### Finding the biaxial strain in the (11-20) plane at which InCuO2 (P6_3/mmc) has the wanted density

The question for InCuO2 (P6_3/mmc) is at which biaxial strain in the (11-20) plane its density reaches 6.517 g/cm³, within 0.010 g/cm³. We answer it with PET-MAD-S 1.6+D3(BJ) calculations in UPET. The calculations can be done at -1.6, -0.8, 0, +0.8 and +1.6 % and at no other settings.

A first run at 0 % yields 6.469 g/cm³. Our current value was too low. Physics helps here: stretching a crystal usually lowers its density. That fixes the side of the next setting, -0.8 %, and the run there gave 6.516 g/cm³. This lies close enough to the target value of 6.517 g/cm³, so no further runs are needed.